A Young's modulus of 291.29 GPa, within 10.00 GPa, was sought among 10 crystals that contain titanium by calculating one candidate at a time with PET-MAD-S 1.6 in UPET.

Values of the mean nearest-neighbour distance, obtained in earlier calculations, are available for all candidates and are listed below.

```
candidate	mean nearest-neighbour distance (Å)
Ti2VWSi8 (C222)	2.497
LaTiSi2 (Pmc2_1)	2.601
ZrTi2N3 (Immm)	2.140
TiNbAl6 (C2/m)	2.704
Ti2WMoSi4Ge4 (C2)	2.563
TiTaAl2 (Amm2)	2.812
TiSiO4 (Cmmm)	1.817
Ti4AlBiC2 (P-6m2)	2.341
Ti5W3C4 (R3m)	2.104
HfTiCu2Ge2 (Cmcm)	2.562
```

Among crystals that contain titanium, a larger mean nearest-neighbour distance has been found in earlier results to go mostly with a lower Young's modulus, and the choice of candidates was guided accordingly.

First, LaTiSi2 was calculated, yielding a Young's modulus of 102.57 GPa. As the value fell short of the target, Ti5W3C4, whose mean nearest-neighbour distance is smaller at 2.104 Å, was calculated next and gave 166.99 GPa. A crystal with a smaller mean nearest-neighbour distance was needed after this low value, and TiSiO4, at 1.817 Å, was calculated, giving 379.70 GPa. A mean nearest-neighbour distance between 1.817 Å and 2.104 Å was indicated for the wanted crystal by the results obtained so far and by the rule that guided the search. No remaining candidate has a mean nearest-neighbour distance within that range, and the search was concluded with no crystal found after three runs. The closest value among the crystals examined was 379.70 GPa, for TiSiO4.